Objective: find the number of layers at which the band gap of MoTeSe (P6_3mc) reaches 1.32 eV within 0.07 eV. Each run is a PBE+D3(BJ) calculation in VASP 6.6.1. Runs are available only at the following settings: 1, 2, 3 and 4 layers.

The first run is made at 4 layers and gives 0.00 eV. The initial run, at the outermost available setting, gave a value that is too low. One side of the range is left. 3 layers is tried next and yields 0.18 eV. The target has not yet been reached in the direction of the last step, so the setting is moved further, to 2 layers. Result: 0.74 eV. The change was in the right direction but too small. Continuing to 1 layer gives 1.36 eV. This is within the tolerance, and the search ends.